Target: a bulk modulus of 59.6 GPa for InSb (zinc blende), with a tolerance of 1.0 GPa. We vary the share of Sb replaced by P and calculate each case with revPBE+D3(BJ) in SIESTA. Only 0, 25, 50, 75 and 100 % are possible settings for a run here.

The first run, at 100 %, gives 67.2 GPa. The first run used an end of the available range and gave a value above the target. Only settings on one side remain, so 75 % is run next. It gives 59.0 GPa. This is close enough to 59.6 GPa, within the tolerance. The search ends after two runs. An interpolation between the runs puts the exact target, 59.6 GPa, near 76.8 %.